Picking out one of the crystals of space group Pmmm that contain carbon by its maximum zone-centre phonon frequency without LO shift

We are looking for a crystal among 10 crystals of space group Pmmm that contain carbon whose maximum zone-centre phonon frequency without LO shift is 562 cm⁻¹ to within 20 cm⁻¹. The maximum zone-centre phonon frequency without LO shift is calculated for one candidate after another, using SevenNet-l3i5 in SevenNet.

We begin with what earlier calculations tell us: the mean nearest-neighbour distance of every candidate, shown in the table below.

| candidate | mean nearest-neighbour distance (Å) |
|---|---|
| Cu3SeC | 2.109 |
| Cd3SeC | 2.443 |
| Cd3CS | 2.410 |
| Cd3TeC | 2.483 |
| Zr2TiVC4 | 2.246 |
| Hf4CN3 | 2.268 |
| In2Pt10CS | 2.498 |
| In2Pt10TeC | 2.534 |
| In2Pt10SeC | 2.517 |
| Zr3Ti3In2C2 | 2.359 |

A useful guide here comes from earlier results for crystals of space group Pmmm that contain carbon. In these, a larger mean nearest-neighbour distance is mostly found together with a lower maximum zone-centre phonon frequency without LO shift, and we chose candidates accordingly.

1. The calculation for In2Pt10TeC, the first candidate, gives 228 cm⁻¹.
2. Since we are below the target, we look for a smaller mean nearest-neighbour distance. For Hf4CN3 it is 2.268 Å, and the result is 606 cm⁻¹.
3. The result is above the target. Following the rule of thumb, we turn to a larger mean nearest-neighbour distance and try Zr3Ti3In2C2 (2.359 Å), which gives 546 cm⁻¹.

With this result the crystal meets the requirement, and the search stops.